To find the share of Pb replaced by Sn at which the formation energy of LaPb3 (Cu3Au type) comes to -0.550 eV/atom (within 0.008 eV/atom), I did a series of PBEsol calculations with VASP. Runs are possible at 0, 33.3, 66.7 and 100 % and at no setting in between.

The first run, at 0 %, gave -0.503 eV/atom.
After the first result came back too high at an end of the range, the search could only go one way. 33.3 % was next in line and returned -0.547 eV/atom.
Since that falls inside the tolerance, no further runs were needed. In total it took two runs.